Matching a wanted mean nearest-neighbour distance for GeSb2Te3Se (single layer) by adjusting the share of Se replaced by S

The task is to find the share of Se replaced by S that puts the mean nearest-neighbour distance of GeSb2Te3Se (single layer) at 2.8993 Å, with a tolerance of 0.0020 Å. We calculate with PBEsol, using VASP. The available settings are 0, 33.3, 66.7 and 100 %. There are no runs at any other setting.

At 0 %, the result is 2.9194 Å. We started at one end of the settings and landed too high. So the search continues on the only side left, with 33.3 %, giving 2.9002 Å. This lies within the tolerance of the target, and the search is done.